**Search over biaxial strain in the (001) plane for a target minimum direct gap of ZrO2 (I4_1/amd)**

The biaxial strain in the (001) plane is sought at which the minimum direct gap of ZrO2 (I4_1/amd) comes to 5.78 eV, to within 0.02 eV. Runs use G0W0@PBE with VASP. The geometries were relaxed with PBEsol prior to these calculations. The answer is limited to the computed settings, which are -1, 0, +1 and +2 %.

First run: 0 %, giving 5.89 eV. Too high so far. A second run at +1 % fixes the direction and gives 5.77 eV. This value is close enough to 5.78 eV, so no further runs are needed. Total: two runs.